At which pressure does the density of Sr2CoWS6 (Fm-3m) come to 5.10 g/cm³, to within 0.02 g/cm³? We answer this question with PBE calculations in GPAW. The admissible settings for a run are 0, 2, 4 and 8 GPa. No other values can be treated.

The first run, at 0 GPa, gives 4.86 g/cm³. We know from physics that pressure raises the density. With the present value too low, the appropriate next setting is 4 GPa, and the calculation there gives 5.11 g/cm³. The result is within the tolerance, so the target of 5.10 g/cm³ is met and no further runs are needed.